The aim is to identify, among 13 crystals of space group Imma, a crystal whose band gap is 2.6 eV within 0.1 eV. Calculations with LDA in CP2K are performed on one candidate at a time. The atomic positions and cell shapes were taken from earlier relaxations carried out with PBEsol. Each candidate's mean atomic mass has been determined previously and is shown below.

\begin{tabular}{lr}
\hline
candidate & mean atomic mass (u) \\
\hline
Cr2FeO4 & 32.0 \\
ZnCoSiO4 & 30.9 \\
YCu2 & 72.0 \\
ZrCrAgS4 & 54.2 \\
Ge2SiN4 & 32.8 \\
Na2AlNiF7 & 24.1 \\
Pb2TeS & 143.5 \\
Ge2SnN4 & 45.7 \\
YScN2 & 40.5 \\
CoNi & 58.8 \\
Mg2TiO4 & 22.9 \\
YAlO3 & 32.8 \\
MgZnSiO4 & 26.0 \\
\hline
\end{tabular}

Among crystals of space group Imma, previous calculations indicate that a higher mean atomic mass generally accompanies a smaller band gap. The search is directed accordingly.

The search begins with YCu2, for which the calculation gives 0.0 eV.

As the result is too low, Mg2TiO4 is chosen next, its mean atomic mass of 22.9 u being lower. It produces 2.6 eV.

The value lies within the tolerance of the target, and the crystal sought has been identified after two runs.